# Setting the density of In2Ge2O7 (Fd-3m) by adjustment of pressure

The task is to determine the pressure at which the density of In2Ge2O7 (Fd-3m) reaches 6.907 g/cm³, within 0.010 g/cm³. This is addressed by calculations with MACE-MPA-0+D3(BJ) in MACE 0.3.16. Calculations are available only at the following settings: 0, 2, 4 and 6 GPa.

At 0 GPa, the initial run gives 6.845 g/cm³.

At this stage the result is too low. It is known that pressure raises the density. The search therefore moves to 4 GPa, where the value is 6.981 g/cm³.

A linear estimate from the last two runs places the target near 1.8 GPa. The run is therefore made at 2 GPa, the closest available setting, and gives 6.914 g/cm³.

This is within the tolerance of the target, and the search ends.